Which of 10 crystals of three elements has a minimum direct gap of 4.572 eV, within 0.200 eV? To answer this, we calculate the minimum direct gap of one candidate after another with PBE in CP2K 2026.2.

The formation energy of each candidate is known from earlier calculations and is listed in the following table.

| candidate | structure | formation energy (eV/atom) |
|---|---|---|
| NaCoO2 | P6_3/mmc | -1.292 |
| CsMnI3 | P6_3/mmc | -1.140 |
| MgSiO3 | Ibam | -2.627 |
| NbCu3S4 | P-43m | -0.631 |
| SnPTe3 | P2_1/c | -0.014 |
| Li6Hf2O7 | C2/c | -2.689 |
| Tl5ICl4 | P4/mmm | -0.954 |
| LiAlS2 | Pmmm | -0.896 |
| InBO3 | Pmmn | -1.813 |
| MgSiP2 | I-42d | -0.444 |

The choice is guided by a tendency seen in earlier results for crystals of three elements: a higher formation energy mostly goes with a smaller minimum direct gap.

1. We begin with SnPTe3, for which the calculation gives 0.513 eV.
2. The value lies below the target, which points to a crystal with a lower formation energy. For MgSiO3, with -2.627 eV/atom, the result is 4.630 eV.

The target is met by MgSiO3, at 4.630 eV. In all, two runs were needed.